Adjusting the pressure to obtain the required lattice parameter c in CdPtH6 (R-3)

Using VASP with PBEsol, a series of runs is made to locate the pressure at which the lattice parameter c of CdPtH6 (R-3) matches 11.613 Å to within 0.020 Å. Calculations can be run only at the following settings: 0, 1.5, 3 and 6 GPa.

Run one is made at 0 GPa and gives 11.984 Å. The value so far is too high. Since pressure usually shortens the lattice parameters, the next setting lies on the side this indicates, and 1.5 GPa gives 11.869 Å. On a linear estimate from the two most recent runs, the target lies near 4.8 GPa. A run at 6 GPa, the nearest available setting, gives 11.600 Å. The result is within tolerance, which concludes the search.

A summary of the runs, in the order in which they were undertaken, is given in the following table.

```
pressure (GPa),c (Å)
0,11.984
1.5,11.869
6,11.600
```